We look for a volume per atom of 9.153 Å³, to within 0.500 Å³, among 12 crystals that contain boron, calculating the candidates one by one with r2SCAN in the unnamed plane-wave code. For every candidate we already know the mean atomic mass, given in the following table.

```
candidate    structure  mean atomic mass (u)
WMoB              P3m1                  96.9
OsB2              Pmmn                  70.6
Fe6Ge2B          P-62m                  54.6
TiNi2B         Heusler                  44.0
MgAl3B8           Pmmm                  16.0
Al2GaTlBAs5        R3m                  71.3
AlB2Sb3         C222_1                  69.0
MoB            WC type                  53.4
K2InBO4          F-43m                  33.5
AuBSe2            P3m1                  91.4
Al3B2AsP4          R3m                  30.1
AlB3AsN3          P3m1                  22.0
```

To choose the next candidate, we rely on a trend seen in earlier results for crystals that contain boron: a higher mean atomic mass mostly comes with a larger volume per atom.

Fe6Ge2B goes first, with a volume per atom of 11.376 Å³.

The result is above the target, so we pick a crystal with a lower mean atomic mass. TiNi2B, at 44.0 u, gives 10.361 Å³.

The straight line through the last two results meets the target at a mean atomic mass of about 31.4 u, so Al3B2AsP4, with 30.1 u, comes next. It gives 17.436 Å³.

The rule of thumb fails for Al3B2AsP4, whose result lies further from the target. So the mean atomic mass is not all that counts. We continue. To bring the result down, we choose MgAl3B8, whose mean atomic mass is lower at 16.0 u. The calculation gives 8.589 Å³.

A linear estimate from the last two results places the target near a mean atomic mass of 16.9 u. The closest remaining candidate is AlB3AsN3, at 22.0 u, which gives 8.964 Å³.

The value agrees with the target within the tolerance, and the search is complete after five runs.